At what thickness of a film with (111) faces does the band gap of SrF2 (fluorite) reach 6.268 eV, within 0.006 eV? Calculations with PBE in Quantum ESPRESSO answer this. We may pick from 6.8, 10.1, 13.5 and 16.9 Å. No other setting can be run.

First try: 13.5 Å. This gives 6.361 eV. Above target. To learn which way to move, a second run is made at 16.9 Å. It gives 6.383 eV. Wrong direction. We turn around and try 10.1 Å, which gives 6.327 eV. Closer, but not there. A run further on, at 6.8 Å, gives 6.266 eV. That is close enough to 6.268 eV. The search stops after four runs.